The question here concerns AlGaInAs3 (P3m1): what strain along [11-20] under uniaxial stress brings its volume per atom to 25.663 Å³, give or take 0.010 Å³? Calculations with PBE, carried out in VASP 6.6.1, provide the answer. The calculations, however, can only be carried out at -0.75, 0, +0.75 and +1.5 %, and at no other settings.

A first calculation at 0 % returns 25.559 Å³.

The result up to this point is too low. It is known that stretching a crystal usually gives it more volume, so the setting has to be shifted accordingly, and with +1.5 % the calculation gives 25.769 Å³.

If the last two results are joined by a straight line, the target falls at about +0.74 %. The closest setting on offer is +0.75 %, which gives 25.664 Å³.

This meets the target of 25.663 Å³ within the tolerance, and so the search is finished.